This page follows a search among 14 crystals of space group Pmn2_1 for a formation energy of -0.5965 eV/atom, within 0.1000 eV/atom. Each candidate gets its own PBE calculation in CP2K.

The following table gives the mean atomic mass, known in advance, for each candidate.

```
candidate    mean atomic mass (u)
Al3Ga3As4P2                  54.3
YTaO4                        55.6
AuRhGe2                     111.3
AlCo2Sb                      66.7
IrRuSiGe                     98.5
CoPdSi2                      55.4
Ti2Ni2SiGe                   52.3
ScTaO4                       48.3
RuTeSe                      102.5
NiIrGe2                      99.0
MnCdTe2                     105.6
SrSn2PbO6                    62.8
Sc2ZrPbO6                    48.4
PdPtGe2                     111.7
```

We choose candidates using a trend from earlier results for crystals of space group Pmn2_1: where the mean atomic mass is higher, the formation energy is mostly higher.

We begin with Ti2Ni2SiGe and obtain a formation energy of -0.7500 eV/atom. The result is too low. Next comes CoPdSi2, whose mean atomic mass is higher at 55.4 u, and it yields -0.4280 eV/atom. Too high, so we pick Al3Ga3As4P2, with a lower mean atomic mass of 54.3 u, and get -0.4516 eV/atom. We close the search with three runs done and no hit. The wanted crystal should have a mean atomic mass between 52.3 u and 54.3 u, according to the results and the search rule, but the list of untried candidates holds none in that range. The closest value belongs to Al3Ga3As4P2, at -0.4516 eV/atom.